This memo records a search for the biaxial strain in the (100) plane at which ZnFeNiO4 (Imma) reaches a volume per atom of 10.05 Å³, give or take 0.01 Å³. All runs use PBE in the unnamed code. My runs are limited to -1, -0.5, 0, +0.5 and +1 %.

A first calculation at 0 % yields 10.10 Å³.

It is known that stretching a crystal usually gives it more volume. The value I have is too high, so I stepped to −1 % on the appropriate side and obtained 9.99 Å³.

A linear estimate from the last two points puts the target near −0.45 %. I ran the closest setting, −0.5 %, and got 10.05 Å³.

This value is acceptable, and I stopped the search.

All runs from the steps above appear below in chronological order.

| strain (%) | volume per atom (Å³) |
|---|---|
| 0 | 10.10 |
| −1 | 9.99 |
| −0.5 | 10.05 |